Our goal is to find, among 12 crystals of space group Pmm2 that contain phosphorus, a crystal with a lattice parameter a of 3.8830 Å, to within 0.0300 Å. The lattice parameter a is calculated with PBE+D3(BJ) in GPAW, one candidate at a time.

For every candidate we already know the mean atomic mass, listed below.

| candidate | mean atomic mass (u) |
|---|---|
| SiGeP2Cl2 | 38.93 |
| GaInSbP | 84.32 |
| Al4As2PN | 37.84 |
| AlInAsP | 61.92 |
| GaBiAsP | 96.15 |
| B2PN | 16.65 |
| ZrMoPI | 86.26 |
| AlB3P4 | 22.91 |
| GaIn3As3P | 83.74 |
| LuGaAsP | 87.65 |
| AlGa3P4 | 45.01 |
| AlIn3As2P2 | 72.90 |

To choose the next candidate, we lean on earlier results for crystals of space group Pmm2 that contain phosphorus, which show that those with a higher mean atomic mass mostly have a larger lattice parameter a. Our first choice is Al4As2PN, and we get 3.7227 Å. This is below the target. The next crystal is AlGa3P4, whose mean atomic mass of 45.01 u is higher. It gives 3.8766 Å. This is the one, so we stop the search here.